Lattice parameter b of BaTiO3 (Amm2) against pressure, aiming for a target value

We want the pressure that brings the lattice parameter b of BaTiO3 (Amm2) to 5.6535 Å, give or take 0.0070 Å. Calculations with PBEsol, run in VASP, are used to find it. For reference, the available settings are 0, 2.5, 5 and 10 GPa, and no others.

Starting at 2.5 GPa, the result is 5.6138 Å. 0 GPa was chosen next because pressure usually shortens the lattice parameters and the last value was too low. It comes out at 5.6547 Å. That is near enough to 5.6535 Å. Search finished after two runs.